At which biaxial strain in the (001) plane does the minimum direct gap of RbKIBr (P4/mmm) reach 4.087 eV, within 0.009 eV? revPBE+D3 calculations in GPAW 26.7.0 answer this. No setting other than 0, +1.2, +2.4 and +3.6 % can be run.

Starting point: 0 %, giving 4.152 eV. The first run used an end setting of the range and its result was too high, so only settings on one side remain. The next is +1.2 %, which gives 4.104 eV. The value moved toward the target without reaching it. Going further, to +2.4 %, gives 4.059 eV. Neither +1.2 % nor +2.4 %, two neighbouring settings, gives a result within the tolerance, although 4.087 eV lies between their results. +1.2 % comes closest with 4.104 eV. The interpolated setting is about +1.7 %.